## GaS (R-3m): biaxial strain in the (0001) plane required for a given in-plane stress

The aim was to find the biaxial strain in the (0001) plane at which the in-plane stress of GaS (R-3m) reached -1.6 GPa, within 0.3 GPa. This was determined by calculations with SevenNet-0+D3(BJ) in SevenNet 0.13.0. The available settings were limited to -2.4, -1.2, +1.2 and +2.4 %, and no runs were made at other values.

The search began at +1.2 %, where the calculation gave 1.4 GPa. It was known that more stretching needs more tensile stress. As the value was too high, -2.4 % was chosen next, and it gave -3.5 GPa.

From the last two runs, a linear estimate placed the target at roughly -1.0 %. The nearest setting available was -1.2 %, which gave -1.6 GPa. The result lay within the tolerance around the target of -1.6 GPa, so no further run was made.